We look among 11 crystals that contain aluminium for a longitudinal speed of sound of 4.23 km/s, within 0.10 km/s. The longitudinal speed of sound is computed for a single candidate at a time, using MACE-MPA-0+D3(BJ) in MACE 0.3.16.

For each candidate, the volume per atom comes from earlier calculations. They are listed here.

| candidate | volume per atom (Å³) |
|---|---|
| AlCd2CuTe4 (I-42m) | 31.0 |
| Al2CuAgSe4 (I-4) | 22.8 |
| Al2In2Sb3P (Pmm2) | 29.0 |
| LaAlSi2O7 (C2) | 11.6 |
| YAl2Cu3O6 (C2/m) | 11.6 |
| LaAlCu2O4 (C2/m) | 13.6 |
| Lu2ScAlO6 (P-6m2) | 12.1 |
| Y2AlGa2N5 (R-3m) | 11.1 |
| AlInS3 (R32) | 19.4 |
| GdAl2GaO6 (R3) | 10.1 |
| AlGa5SbAs5 (P2) | 23.7 |

For crystals that contain aluminium, earlier results point one way. When the volume per atom is larger, the longitudinal speed of sound is mostly lower. That helps decide which candidate to try.

1. The search begins with LaAlCu2O4. The calculation gives 5.67 km/s.
2. To bring the value down, we need a larger volume per atom. AlGa5SbAs5 has 23.7 Å³ and gives 4.70 km/s.
3. A linear estimate puts the ideal volume per atom at about 28.6 Å³. Among those left, Al2In2Sb3P is nearest with 29.0 Å³. It gives 4.21 km/s.

This crystal is the one that was sought, and the search stops.